Finding the pressure at which SiH9C3Cl (P2_1/m) reaches a target lattice parameter a

For SiH9C3Cl (P2_1/m), the aim is to find the pressure at which the lattice parameter a comes to 6.145 Å, within 0.010 Å, using HSE06+D3 calculations in VASP 6.6.1. Within this work, runs are possible at 0, 0.5, 1 and 1.5 GPa and at no other settings.

A first run is made at 1.5 GPa and gives 5.967 Å.

It is known that pressure usually shortens the lattice parameters. With the present value too low, the next run therefore uses 0.5 GPa, which yields 6.139 Å. Here the tolerance is met, and the search stops after two runs in total.